## Search over pressure for a set lattice parameter c in La2YTaO7 (Cmmm)

For La2YTaO7 (Cmmm), the pressure is varied until the lattice parameter c comes within 0.0010 Å of 3.9111 Å. All runs use PET-OMat-S in UPET. The settings that can be computed are 0, 2.5, 5, 7.5 and 10 GPa.

Starting at 0 GPa gives a value of 3.9249 Å.

The value so far is too high. It is known that pressure usually shortens the lattice parameters. The next setting is therefore 2.5 GPa. It gives 3.9179 Å.

The last two points, joined by a straight line, meet the target at about 4.9 GPa. The closest setting on offer is 5 GPa. There the value is 3.9117 Å.

The result meets the target within the tolerance. No further runs are needed.